The task is to find the strain along [100] under uniaxial stress at which TaRu (P4/mmm) has a volume per atom of 15.65 Å³. A deviation of 0.01 Å³ is allowed. Each run uses WC in SIESTA. Settings in between cannot be run. The allowed settings are 0, +1.2, +2.4 and +3.6 %.

The first run is at 0 %. It gives 15.62 Å³.
The result so far is too low. We know that stretching a crystal usually gives it more volume. So the next run uses +1.2 %. It gives 15.67 Å³.
The settings 0 % and +1.2 % sit next to each other, and 15.65 Å³ lies between their results. The tolerance is not met by either. The nearest result is 15.67 Å³, from +1.2 %. A straight line through both results crosses 15.65 Å³ at about +0.7 %.